Which of 11 crystals of space group I4mm has a density of 8.206 g/cm³, within 0.200 g/cm³? Candidates are calculated one by one with PBEsol in VASP. Known mean atomic mass for each candidate:

\begin{tabular}{lr}
\hline
candidate & mean atomic mass (u) \\
\hline
TiWO5 & 45 \\
HfTiN2O & 54 \\
TiPbTeO2 & 83 \\
LaInRh2Sn & 116 \\
AlCoNi & 48 \\
Ba3VRhO7 & 56 \\
LaScNiO4 & 44 \\
ZrMoS5 & 50 \\
Mg2CdSnO4 & 43 \\
GaCoSn & 82 \\
Ca3HfSnO7 & 44 \\
\hline
\end{tabular}

The choice follows a trend seen before in crystals of space group I4mm. A higher mean atomic mass there mostly means a higher density.

First candidate: ZrMoS5. Density: 2.381 g/cm³. The result is below target, so LaInRh2Sn, with a higher mean atomic mass of 116 u, is next. It gives 8.882 g/cm³. This is too high, so a crystal with a lower mean atomic mass comes next: GaCoSn, whose mean atomic mass is 82 u. It gives 8.148 g/cm³. Target met. This crystal ends the search after three runs.